Using r2SCAN in VASP, I searched for the biaxial strain in the (0001) plane that gives Ta2NbMoP4 (P3m1) a volume per atom of 15.93 Å³, within 0.06 Å³. Only the settings 0, +1.5, +3 and +4.5 % can be calculated here.

My first run is at 0 % and yields 15.49 Å³.

The last result was too low. Since stretching a crystal usually gives it more volume, the target lies toward +3 %, and that run gave 16.09 Å³.

From a straight line through the last two points, the target should lie at about +2.2 %. The closest setting I can use is +1.5 %, and it gives 15.79 Å³.

None of the available settings gives a result within the tolerance. The target of 15.93 Å³ sits between the values for +1.5 % and +3 %, which are neighbours. Of the two, +1.5 % is closer, at 15.79 Å³. Drawing a straight line between them, I estimate the target at about +2.2 %.

The table below lists all runs described above, in the order I made them.

```
strain (%)  volume per atom (Å³)
0                          15.49
3                          16.09
1.5                        15.79
```